## Which of the crystals that contain zirconium has the wanted formation energy

The task is to find, among 12 crystals that contain zirconium, one whose formation energy is -2.43 eV/atom, within 0.10 eV/atom. I calculate candidates one by one with r2SCAN in VASP. The volume per atom of each candidate is known from earlier calculations and appears in the table below.

| candidate | volume per atom (Å³) |
|---|---|
| Zr3Ge3N8 (R3) | 12.80 |
| ZrTiGe2O6 (Amm2) | 13.33 |
| Zr2Hf3N5 (C2/m) | 11.73 |
| Zr5MoN6 (P-6m2) | 11.70 |
| Zr2HfO6 (P-3m1) | 10.88 |
| Sc5ZrGaTe2 (Amm2) | 22.51 |
| ZrAgGe2 (P4/nmm) | 18.05 |
| ZrV2MoSi4 (Pmm2) | 14.76 |
| ZrSnSe4 (I-4) | 32.93 |
| Zr2VWO8 (Cmmm) | 12.09 |
| Zr3SiO8 (Immm) | 11.53 |
| Na3Zr3In2C2 (P-4m2) | 19.90 |

I let earlier results for crystals that contain zirconium guide the choice. In those, the formation energy is mostly higher where the volume per atom is larger.

My first calculation is for Zr2HfO6 and gives -3.78 eV/atom.

Too low, so I move to a larger volume per atom. ZrAgGe2 has 18.05 Å³ and comes out at -0.39 eV/atom.

A straight line through the last two results puts the target at a volume per atom of about 13.74 Å³. Of the crystals left, ZrTiGe2O6 comes nearest (13.33 Å³), and it gives -2.45 eV/atom.

That is within the tolerance, so this is the crystal the search was for.